Dependence of the volume per atom of Rh (fcc) on strain along [111] under uniaxial stress

Calculations with HSE06, performed in the unnamed plane-wave code, were used to establish at which strain along [111] under uniaxial stress the volume per atom of Rh (fcc) came to 13.59 Å³ within a tolerance of 0.01 Å³. No settings other than -1.2, 0, +1.2 and +2.4 % could be used for the runs.

The search began at 0 %, where the result was 13.50 Å³. The current value was too low, and because stretching a crystal usually gives it more volume, the search turned to the side this implied. At +1.2 % the result was 13.59 Å³. As this was within the tolerance, the search stopped at that point.